Which pressure gives WSnO5 (I4mm) a change in volume per atom of -13.1 %, to within 0.7 %? We find out by calculating with r2SCAN in the unnamed code. The settings we can actually compute are 5, 10, 15 and 20 GPa, and that is the full list.

The first run, at 10 GPa, gives -8.3 %. That lands above the target. To see which way to go, we run a second time at 20 GPa and get -18.9 %. Fitting a straight line to the last two results, we land at roughly 14.5 GPa. The closest setting is 15 GPa, and there we get -13.2 %. We now hit -13.1 % within the tolerance, which finishes the search after three runs.